At which strain along [100] under uniaxial stress does the volume per atom of Co5Ir (C2/m) reach 11.101 Å³, within 0.005 Å³? Calculations with PBEsol in VASP are used to answer this. Calculations are available at 0, +0.5, +1 and +1.5 % and at no other settings.

We begin at +0.5 %, where the calculation yields 11.133 Å³. With the current result too high, the next step follows from the fact that stretching a crystal usually gives it more volume. That step is 0 %, and its value is 11.101 Å³. Here the result agrees with the target of 11.101 Å³ to within the tolerance, and the search closes after two runs.